Using Quantum ESPRESSO 7.5 with rev-vdW-DF2, I searched for the share of S replaced by Se at which the lattice parameter c of WS2 (R3m) comes to 19.2641 Å, within 0.0600 Å. The runs are limited to the following settings: 0, 16.7, 50, 83.3 and 100 %.

Starting point 83.3 %, result 19.5414 Å. The value is above the target, but one run says nothing about the slope. A second run at 100 % gives 19.6581 Å.

Drawing a straight line through the last two results puts the target near 44 %. I ran the nearest setting, 50 %, and got 19.2774 Å. That meets the target of 19.2641 Å within the tolerance. The search is finished.